## How the shear strain between [001] and [110] sets the minimum direct gap of MgS (rock salt)

Here we want to know what shear strain between [001] and [110] brings the minimum direct gap of MgS (rock salt) to 5.115 eV, within a tolerance of 0.010 eV. Each step is a calculation with B3LYP using VASP 6.6.1. Before these calculations, the crystal structures had been relaxed with PBE. Before you choose, check which settings are available. The calculations exist only for 0, +1.8, +3.6 and +5.4 %.

Our first try is at +3.6 %, and it gives 5.014 eV. Too low so far. One run is not enough to tell the direction, so the next calculation is at +5.4 %, giving 4.905 eV. From the last two runs, a linear estimate puts the target at roughly +1.9 %. We take +1.8 %, the nearest available setting, and obtain 5.112 eV. That is within the tolerance of the target, so the search is finished.